### Identifying a crystal with a given maximum instantaneous d-shell moment among crystals that contain ruthenium

To determine which of 12 crystals that contain ruthenium has a maximum instantaneous d-shell moment of 1.63 μB (tolerance 0.02 μB), successive PBEsol+DMFT calculations were performed in w2dynamics, one candidate at a time. Prior to these calculations, all structures were relaxed with r2SCAN. The DMFT results are for the paramagnetic state at 600 K.

For reference, the previously calculated maximum lasting d-shell moment of each candidate is given in the table.

```
candidate            max. lasting moment of a d shell (μB)
Nb2Ru (I4/mmm)                                        0.13
Rh2Ru (Immm)                                          0.15
Sc3Al3Ga2Ru (P-62m)                                   0.05
GaRu3 (Cu3Au type)                                    0.28
ZrTaNbRu3 (P4mm)                                      0.15
Co6NiRu (Pmm2)                                        0.80
TaAlRu2 (Heusler)                                     0.00
Sr3Ru2O7 (I4/mmm)                                     1.20
BaSrRu2O6 (Imm2)                                      1.15
AlGaRu2 (Heusler)                                     0.15
Ru2WMo (P4/mmm)                                       0.14
K2TaRuO6 (Fm-3m)                                      2.23
```

The selection relied on a trend seen in earlier results for crystals that contain ruthenium, in which a larger maximum lasting d-shell moment usually accompanies a larger maximum instantaneous d-shell moment.

We began with TaAlRu2, for which the maximum instantaneous d-shell moment was calculated to be 1.43 μB. The result lies below the target. The next candidate, GaRu3, has a larger maximum lasting d-shell moment (0.28 μB) and gave 1.58 μB. With the result below the target, the search moved to Co6NiRu, whose maximum lasting d-shell moment is larger at 0.80 μB, and obtained 1.64 μB. As the value lies within the tolerance, this is the crystal sought, found after three runs.